Search for the biaxial strain in the (110) plane that brings the density of C (diamond) to 3.38 g/cm³, within 0.01 g/cm³. The values are calculated with PBE in Quantum ESPRESSO 7.5. Runs can be made only at 0, +1, +2 and +3 %. Settings in between cannot be run.

At 0 %, the first run gives 3.51 g/cm³. Because stretching a crystal usually lowers its density and the current value is too high, the next setting to try is +2 %. This yields 3.38 g/cm³. The result is close enough to the target 3.38 g/cm³. No further run is needed.